**Finding the pressure that gives Ga4Cl7 (R-3m) a target lattice parameter a**

The lattice parameter a of Ga4Cl7 (R-3m) depends on the pressure, and PBEsol runs in VASP 6.6.1 are used to find where it reaches 6.622 Å, within 0.020 Å. Calculations can be performed at 0, 2, 4 and 6 GPa only.

The initial run is made at 0 GPa and gives 6.828 Å. The current value is too high. Since pressure usually shortens the lattice parameters, the next run uses 4 GPa, which gives 6.491 Å. From the last two runs, a linear estimate places the target at about 2.4 GPa. At 2 GPa, the nearest setting available, the result is 6.619 Å. That lies within the tolerance, which ends the search.